This search goes through 10 crystals that contain tellurium, one at a time, until one shows an effective electron mass of 0.26 mₑ within 0.02 mₑ. Method: LDA in VASP 6.6.1. These calculations use structures previously relaxed with r2SCAN+D3(BJ).

Each candidate and its band gap, computed earlier:

| candidate | structure | band gap (eV) |
|---|---|---|
| Al4Ga2In2Te3Se5 | Pm | 0.7 |
| Ga2TeSe | P6_3mc | 0.4 |
| TeCl | C2/m | 0.7 |
| Al5Ga3Te3Se3S2 | Pm | 0.9 |
| TeI | C2/m | 0.6 |
| TeBr | C2/m | 0.6 |
| Te2C | Pnma | 0.7 |
| Mo2TeS3 | Cm | 0.7 |
| SiSbTe3 | R-3 | 0.4 |
| W2Mo2Te5S3 | Pm | 0.7 |

Guide for the choice: in earlier results for crystals that contain tellurium, band gap and effective electron mass mostly rise together, a larger band gap with a larger effective electron mass. Ga2TeSe is calculated first and gives 0.11 mₑ. That is below the target, so the next candidate should have a larger band gap: TeI, whose band gap is 0.6 eV. It gives 0.27 mₑ. Close enough to 0.26 mₑ, so this crystal is the one looked for.